r2SCAN calculations in GPAW are used to find the strain along [001] under uniaxial stress that gives TiGa (P4/mmm) a uniaxial stress of 1.61 GPa. A result within 0.30 GPa counts as a match. No setting other than -2.4, -1.2, +1.2 and +2.4 % is open for a run.

The first calculation is done at -1.2 %. It gives -1.75 GPa.

The last result was too low. The choice of the next setting follows from the fact that more stretching needs more tensile stress. That setting is +1.2 %. It yields 1.74 GPa.

The result meets the target within the tolerance. No further runs are needed.

By interpolation, exactly 1.61 GPa corresponds to about +1.11 %.